**Finding the right share of Nb replaced by W for the density of states near the Fermi level of TaNbC2 (P-6m2)**

Which share of Nb replaced by W puts the density of states near the Fermi level of TaNbC2 (P-6m2) at 0.584 states/eV per atom, allowing 0.010 states/eV per atom either way? Runs with LDA in VASP provide the answer. The calculations could be run only at 0, 33.3, 66.7 and 100 %.

We start at 100 %. The result is 0.474 states/eV per atom. The first run sat at one end of the range of settings, and its result came out too low. That leaves settings on one side only. The next run, at 33.3 %, gives 0.680 states/eV per atom.

The last two runs define a straight line. It hits the target at roughly 64 %. At 66.7 %, the nearest setting, the value is 0.588 states/eV per atom. The search ends at 66.7 %, with a value of 0.588 states/eV per atom. It met the target after three runs.